A band gap of 6.696 eV, within 0.010 eV, was sought for Na2AlInSi4O12 (C2) by varying the biaxial strain in the (001) plane. All runs were performed with PBE0@PBE in GPAW. The crystal structures had previously been relaxed with PBE. Only the values -1.2, 0, +1.2 and +2.4 % can be sampled in the calculations.

At -1.2 %, the first calculation yielded 6.881 eV.
Since the first run, at the outermost setting, gave too high a value, only one direction was left open. Accordingly, 0 % was examined next, and 6.788 eV was obtained.
By a linear estimate, the target is reached at about +1.2 %. The run at the nearest setting, +1.2 %, yielded 6.694 eV.
The target is thus reached at +1.2 %, with 6.694 eV.